Here the task is to find the share of As replaced by Sb that brings the shear modulus of AlAs (NiAs type) to 40 GPa, with a tolerance of 1 GPa. The runs are done with PBEsol in VASP. My calculations are limited to the following settings: 0, 33.3, 66.7 and 100 %.

To start, I take 66.7 % and get 22 GPa. That is too low, and a single run does not tell me which way to go, so I try 100 % next. This gives 21 GPa. The last step went the wrong way, so I try 0 %, on the other side. It gives 40 GPa. This is close enough to the target of 40 GPa, and the search ends after three runs.

All the runs I went through are set out below in the order in which they were done.

```json
[
  {"share replaced (%)": 66.7, "shear modulus (GPa)": 22},
  {"share replaced (%)": 100, "shear modulus (GPa)": 21},
  {"share replaced (%)": 0, "shear modulus (GPa)": 40}
]
```